The density of InSe (R3m) is calculated at several values of pressure with PBEsol+D3 in GPAW 26.7.0, until it reaches 5.88 g/cm³ to within 0.05 g/cm³. The settings open to calculation are limited to 0, 1.5, 3 and 4.5 GPa.

A first run at 4.5 GPa yields 6.40 g/cm³. At this stage the result is too high. It is known that pressure raises the density, so the search moved to 3 GPa, which gave 6.23 g/cm³. A linear estimate from the last two runs puts the target at roughly −0.1 GPa. The closest setting available is 0 GPa, and it gives 5.79 g/cm³. With the target between the values found at 0 GPa and 3 GPa, the next run is made at 1.5 GPa, giving 6.03 g/cm³. The search ends without a match. Settings 0 GPa and 1.5 GPa are neighbours whose results bracket 5.88 g/cm³, yet both fall outside the tolerance. Of the two, 0 GPa comes closest at 5.79 g/cm³. Linear interpolation puts the target at roughly 0.6 GPa.

All runs described above are listed below in the order in which they were carried out.

| pressure (GPa) | density (g/cm³) |
|---|---|
| 4.5 | 6.40 |
| 3 | 6.23 |
| 0 | 5.79 |
| 1.5 | 6.03 |